## A set defect formation energy sought among selenium vacancies

The question was which of 12 selenium vacancies came to a defect formation energy of 3.008 eV, within 0.030 eV. Candidates were calculated one after the other with PBE+D3(BJ) in VASP 6.6.1. Earlier calculations had given the maximum shift of a host atom for every candidate. These values are listed below.

```
candidate   crystal structure                                      defect  max. shift of a host atom (Å)
Mo4TeSe4S3                 Cm  Se vacancy (site 4 of 4), cell of 23 atoms                           0.05
TaNbSe3S                 P3m1  Se vacancy (site 1 of 6), cell of 35 atoms                           0.65
W3MoSe8                 P-6m2  Se vacancy (site 4 of 4), cell of 35 atoms                           0.09
SbSeI                    Pnma                Se vacancy, cell of 23 atoms                           0.53
VWSe4                   P-6m2  Se vacancy (next to 3 W), cell of 23 atoms                           0.09
Mo4Se7S                  P3m1  Se vacancy (site 6 of 7), cell of 35 atoms                           0.04
Ga8Se7S                    P1  Se vacancy (site 6 of 7), cell of 31 atoms                           0.22
W3MoSeS7                 P3m1                Se vacancy, cell of 47 atoms                           0.08
Ta3MoSe8                   Cm  Se vacancy (site 4 of 8), cell of 23 atoms                           0.42
VWSe2S2                 P-6m2                Se vacancy, cell of 23 atoms                           0.10
W4TeSe7                    Pm  Se vacancy (site 4 of 7), cell of 23 atoms                           0.12
HfSnSe3S                 P3m1  Se vacancy (site 3 of 3), cell of 23 atoms                           0.06
```

Guide for the choice: in earlier results for selenium vacancies, those with a larger maximum shift of a host atom mostly had a lower defect formation energy.

The search began with the Se vacancy in TaNbSe3S. Result: 2.521 eV. Below target, so the search went to the Se vacancy in SbSeI, whose maximum shift of a host atom of 0.53 Å is smaller. Result: 1.471 eV. For the Se vacancy in SbSeI, the result moved away from the target, against the expected trend. The maximum shift of a host atom alone did not settle it. The search was continued. To bring the value up toward the target, a smaller maximum shift of a host atom was tried: the Se vacancy in Mo4Se7S, at 0.04 Å, which gave 3.006 eV. That matched the target of 3.008 eV within the tolerance, and the search among crystals stopped here.